Our goal is a crystal with an electron affinity of 3.9 eV, within 0.1 eV, among 8 films that contain indium. With PBEsol in PySCF, we calculate one candidate at a time until we find one. The crystal structures used here had been relaxed beforehand with r2SCAN.

The following table shows the band gap for each candidate, as obtained in earlier calculations.

```
candidate	crystal structure	film	band gap (eV)
In5Sb3As2(11-20)	R3m	9.0 Å	0.7
AlIn2Sb2As(010)	Imm2	19.8 Å	0.2
In2AgAsSe2(100)	I-4m2	4.3 Å	0.3
In3SbAsP(010)	Imm2	8.9 Å	0.6
KInS2(11-20)	R-3m	5.9 Å	1.6
InBSb2(11-20)	P3m1	4.0 Å	0.7
InAgSe2(11-20)	R-3m	3.9 Å	2.4
Sc3InN4(100)	I4/mmm	4.5 Å	1.3
```

For films that contain indium, earlier results suggest that a larger band gap mostly goes with a smaller electron affinity. This trend helps us decide which candidate to try next.

The calculation for In3SbAsP(010), our first candidate, yields 4.1 eV. Too high. A crystal with a larger band gap should bring us closer, so we try In5Sb3As2(11-20) with 0.7 eV, which gives 3.9 eV. With this result the search is over, because this crystal is the one being sought.